For AlIn3Sb3As (Pmmm), the strain along [100] under uniaxial stress is sought at which the volume per atom equals 26.504 Å³, within 0.009 Å³. Calculations with PBE, carried out in Quantum ESPRESSO, provide the answer. Calculations can be performed only at the following settings: -0.8, 0, +0.8 and +1.6 %.

The search begins at 0 %, where the value obtained is 26.440 Å³. The next run uses +1.6 % and gives 26.534 Å³. This setting was chosen because the value so far was too low, and stretching a crystal usually gives it more volume.

A straight line through the last two runs reaches the target at about +1.09 %. The nearest available setting is +0.8 %, which gives 26.504 Å³. This value lies within the tolerance, so no further runs are needed.